The search covers 12 point defects in crystals that contain gallium and seeks a defect formation energy of 1.606 eV, within 0.080 eV, using PBEsol in GPAW 26.7.0 for one candidate after another.

Earlier calculations provide the maximum shift of a host atom of every candidate. The table shows these values.

```
candidate	crystal structure	defect	max. shift of a host atom (Å)
Ga3In2As5	Imm2	In vacancy, cell of 29 atoms	0.50
GaInSeS	–	Se vacancy, sheet, cell of 35 atoms	0.33
Y6AlGaC2	Fm-3m	Ga-on-Y antisite, cell of 30 atoms	0.15
Ga5BAs6	Pmm2	As vacancy (site 1 of 4), cell of 23 atoms	0.69
Hf6Ga2Fe	P-62m	Ga vacancy, cell of 26 atoms	0.20
LiGa2CuS4	I-42m	Cu-on-Li antisite, cell of 32 atoms	0.08
GaGeTe	–	Ga vacancy, sheet, cell of 23 atoms	1.43
GaInAs2	R3m	Ga-on-As antisite (next to 1 Ga and 3 In), cell of 28 atoms	0.11
Ga3InAs4	Amm2	In vacancy, cell of 31 atoms	0.49
MnGa2Co	I4/mmm	Ga-on-Mn antisite, cell of 32 atoms	0.13
Ti4AlGaC2	P-6m2	Ti-on-Al antisite, cell of 32 atoms	0.03
LiGa	Fd-3m	Ga-on-Li antisite, cell of 32 atoms	0.03
```

Among point defects in crystals that contain gallium, a larger maximum shift of a host atom mostly goes with a higher defect formation energy, according to earlier results. The search uses this to choose candidates.

The first result, for the Ga-on-Mn antisite in MnGa2Co, is 0.697 eV.

Too low. A candidate with a larger maximum shift of a host atom follows, namely the In vacancy in Ga3In2As5 at 0.50 Å, and yields 2.986 eV.

A straight line through the last two results puts the target at a maximum shift of a host atom of about 0.28 Å. Among the remaining candidates, the Se vacancy in GaInSeS comes nearest (0.33 Å) and gives 2.821 eV.

The result exceeds the target. The search moves to a smaller maximum shift of a host atom and takes the Ga-on-Y antisite in Y6AlGaC2 (0.15 Å), which gives 1.647 eV.

With this match, the search concludes after four runs.